Finding the share of N replaced by C at which ScN (rock salt) has a given shear modulus

Exercise: at which share of N replaced by C does the shear modulus of ScN (rock salt) reach 166 GPa, within 6 GPa? We answer this with calculations using MACE-MPA-0 in MACE. The runs can be done at 0, 25, 50, 75 and 100 %. No other settings are possible.

The first run is at 75 %. It gives 77 GPa. We are too low, but one run cannot show the way. The next run is at 25 %. It gives 131 GPa. We moved in the right direction but fell short. We go on to 0 %. The result is 164 GPa. The target of 166 GPa is reached within the tolerance. The search ends after three runs.

The table below lists all runs described above, in the order in which they were made.

```
share replaced (%)	shear modulus (GPa)
75	77
25	131
0	164
```